We searched 8 crystals of space group I-4m2 for one with a maximum zone-centre phonon frequency without LO shift of 422.0 cm⁻¹, within 4.0 cm⁻¹, computing the maximum zone-centre phonon frequency without LO shift of each candidate in turn with GFN1-xTB in tblite. For each candidate the mean atomic mass was known beforehand, as the table shows.

| candidate | mean atomic mass (u) |
|---|---|
| Si2Sn | 58.29 |
| In5As4P | 90.48 |
| Si4GeC5 | 24.50 |
| Al5As2P3 | 37.77 |
| Al5AsP4 | 33.37 |
| AlGa2AsP2 | 50.55 |
| Ga7SbAs6 | 75.67 |
| In5SbAs2P2 | 90.77 |

The choice is guided by earlier results for crystals of space group I-4m2, in which a higher mean atomic mass mostly came with a lower maximum zone-centre phonon frequency without LO shift. The first candidate is AlGa2AsP2, whose maximum zone-centre phonon frequency without LO shift comes out as 370.3 cm⁻¹. Since the result is too low, we chose Al5As2P3, whose mean atomic mass is lower at 37.77 u, and obtained 425.0 cm⁻¹. With this the target of 422.0 cm⁻¹ is met within the tolerance, and this crystal is the answer.